A formation energy of -1.9767 eV/atom, within 0.0800 eV/atom, was sought among 12 crystals that contain tungsten by calculating one candidate at a time with PBE in CP2K. The mean atomic mass of each candidate is already known and is listed below.

| candidate | mean atomic mass (u) |
|---|---|
| TaW (Cmmm) | 182.39 |
| WSi2GeO8 (P3) | 36.72 |
| HfNb2WSi4 (Pm) | 82.56 |
| AlW3 (Immm) | 144.63 |
| WSe3 (ReO3 type) | 105.19 |
| WMo2 (I4/mmm) | 125.25 |
| NbW2Mo2 (C2/m) | 130.50 |
| AlWN2 (P-3m1) | 59.71 |
| WMoO6 (Cmmm) | 46.97 |
| ZrWO5 (Amm2) | 50.72 |
| W2MoC3 (R32) | 83.28 |
| Ta2Nb2WSi5 (R-3m) | 87.20 |

The selection was guided by earlier results for crystals that contain tungsten, in which a higher mean atomic mass is mostly accompanied by a higher formation energy.

The calculation for AlWN2, taken first, gave -0.6683 eV/atom.

Too high a result led to the choice of a crystal with a lower mean atomic mass, namely WSi2GeO8 (36.72 u), which yielded -1.9118 eV/atom.

The result matches the target of -1.9767 eV/atom, and the search among the crystals was ended.